Task: find the shear strain between [100] and [001] at which the mean nearest-neighbour distance of Ba2TiNbO6 (P4/mmm) reaches 2.1819 Å, within 0.0004 Å. Calculations with r2SCAN in VASP 6.6.1 answer this. Runs are possible only at 0, +1.12, +2.25 and +3.38 %.

A first calculation at +2.25 % returns 2.1760 Å. Too low so far. With a single point the direction is unknown, so 0 % is tried next, giving 2.1819 Å. Here the search ends, since the result is within the tolerance.